The question here is which of 11 crystals of four elements has an effective electron mass of 0.682 mₑ, within 0.020 mₑ. The effective electron mass is calculated with PBE in VASP 6.6.1, for one candidate at a time. All structures had first been relaxed with PBEsol, and the present calculations were carried out on these relaxed structures.

The band gap of each candidate is already known from earlier calculations and is listed in the following table.

| candidate | structure | band gap (eV) |
|---|---|---|
| Mg2Zn2CdS5 | R3m | 1.840 |
| Ca2ZrSnO6 | P4/mmm | 2.939 |
| ZrSi2GeO8 | C2 | 4.469 |
| LiLu4AlS8 | F-43m | 1.274 |
| Zr2HfSnSe8 | I-4 | 0.419 |
| HfSi2GeO8 | C2 | 4.420 |
| MgZnCdO3 | P3m1 | 0.568 |
| AlGa3In2N6 | P1 | 1.377 |
| Al6SbAs2P3 | C2 | 0.985 |
| Zn2Cd3Se2S3 | R3m | 1.175 |
| MgZrAl2O6 | P4/mmm | 1.987 |

Earlier results for crystals of four elements show that those with a larger band gap mostly have a larger effective electron mass as well, and this guides the choice among the candidates.

The first candidate is MgZnCdO3, whose effective electron mass comes out as 0.156 mₑ. The value is below the target, and the next candidate is therefore HfSi2GeO8, whose band gap of 4.420 eV is larger. Its result is 0.627 mₑ. As the last result is too low, we move to ZrSi2GeO8, whose band gap is larger at 4.469 eV, and obtain 0.687 mₑ. The value lies within the tolerance, so this is the crystal the search was meant to find.